### Matching a target minimum direct gap within a set of crystals of three elements

The question here is which of 13 crystals of three elements has a minimum direct gap of 2.20 eV, within 0.20 eV, where the minimum direct gap is calculated with r2SCAN in VASP 6.6.1 one candidate at a time. For guidance, the table below gives the known mean atomic mass of each candidate.

```
candidate	mean atomic mass (u)
GeSnO4 (P321)	43
SiCO4 (F-43m)	17
LuGaO3 (P6_3/mmc)	59
BaBe2As2 (I4/mmm)	61
Si7GeC8 (Pm)	23
HfAlAu (half-Heusler)	134
TaNbSe5 (Pmm2)	96
MgSiO3 (R3c)	20
BSbO4 (I4_1/amd)	33
Al5GaSb6 (P-4m2)	78
SnPb3Te4 (P4/mmm)	156
LiScO2 (P4_12_12)	21
Si3SnC2 (P321)	38
```

Among crystals of three elements, a higher mean atomic mass has mostly gone together with a smaller minimum direct gap in earlier results. We use this to choose the next candidate.

The search begins with SnPb3Te4, at 0.59 eV. Because the result is too low, we choose HfAlAu next, whose mean atomic mass of 134 u is lower. Its value is 0.99 eV. A straight line through the last two results puts the target at a mean atomic mass of about 67 u. Of the remaining candidates, BaBe2As2 comes nearest with 61 u, and it gives 0.53 eV. The value for BaBe2As2 moved against the expected direction, so the mean atomic mass is not all that counts here. We proceed with the remaining candidates. Because the result is too low, we choose Si7GeC8 next, whose mean atomic mass of 23 u is lower. Its value is 2.53 eV. From a straight line through the previous two points, the target should correspond to a mean atomic mass near 29 u. BSbO4, with 33 u, is the closest candidate left and comes out at 2.32 eV. With this result the search is complete, as this crystal is the one we set out to find.